# Locating the share of P replaced by As that yields a desired cohesive energy for BP (wurtzite)

We determine the share of P replaced by As at which BP (wurtzite) attains a cohesive energy of 5.53 eV/atom to within 0.03 eV/atom, using PBEsol in VASP. Prior relaxation of the structures used r2SCAN. No setting other than 0, 25, 50 and 100 % can be sampled.

At 100 %, the initial calculation yields 5.07 eV/atom. The first run used a setting at one end of the available range and gave a value below the target, so only settings on one side remain. The next run, at 25 %, gives 5.54 eV/atom. No further adjustment is required, as this result meets the tolerance.